# Finding the biaxial strain in the (100) plane that gives Al4GaInN6 (Cm) the wanted in-plane stress

We look for the biaxial strain in the (100) plane that gives Al4GaInN6 (Cm) an in-plane stress of 2.814 GPa, within 0.500 GPa. Each run is a PBEsol calculation in VASP. Only the settings -1.6, -0.8, +0.8 and +1.6 % can be used for the runs.

We start at -0.8 %. The result is -2.743 GPa.

With +0.8 % we get 2.664 GPa. We chose this setting because the last value was too low and more stretching needs more tensile stress.

This is close enough to 2.814 GPa. We stop after two runs.